## A search over the biaxial strain in the (0001) plane for a target density of Fe4Si3Ge (R3)

At which biaxial strain in the (0001) plane does Fe4Si3Ge (R3) attain a density of 6.76 g/cm³ within 0.01 g/cm³? I address this question with PBE in VASP 6.6.1. I could only run calculations at 0, +1, +2 and +3 %, so the answer is restricted to these settings.

A first calculation at +2 % results in 6.67 g/cm³.
At this point my result was too low. It is known that stretching a crystal usually lowers its density, so the next setting I chose was 0 %, and it yielded 6.85 g/cm³.
Drawing a straight line through the two most recent results, I place the target at about +1.0 %. The calculation at +1 %, the closest setting available, yields 6.76 g/cm³.
This is close enough to 6.76 g/cm³ to meet the tolerance, and I stopped there.